## Which of the crystals that contain oxygen has the required mean nearest-neighbour distance

Among 11 crystals that contain oxygen, which has a mean nearest-neighbour distance of 1.479 Å, within 0.020 Å? We calculate the mean nearest-neighbour distance for one candidate after another with PET-OMat-S in UPET. Known values of the mean atomic mass for the candidates are as follows.

| candidate | structure | mean atomic mass (u) |
|---|---|---|
| La2Ta2O9 | C2/m | 60.29 |
| MnCrC2O6 | R-3 | 22.70 |
| Ca2ScTaO6 | P4/mmm | 40.21 |
| Bi2TeO2 | I4/mmm | 115.51 |
| ZnPt3O6 | Cmmm | 74.66 |
| K2TaNbO6 | Fm-3m | 44.80 |
| Ti2SiGeO8 | Imm2 | 27.04 |
| W2MoO9 | P-3m1 | 50.64 |
| TaFePb2O6 | C2/m | 74.72 |
| Hf2TiVO8 | C222 | 48.65 |
| YCd4PO4 | P4/mmm | 63.35 |

For crystals that contain oxygen, earlier results indicate that the mean nearest-neighbour distance is mostly larger where the mean atomic mass is higher. The choice of candidates follows this trend.

Start with Hf2TiVO8. The result is 1.993 Å. The value exceeds the target, so the choice moves to a lower mean atomic mass. MnCrC2O6 (22.70 u) gives 1.482 Å. MnCrC2O6 meets the target with 1.482 Å. The search took two runs.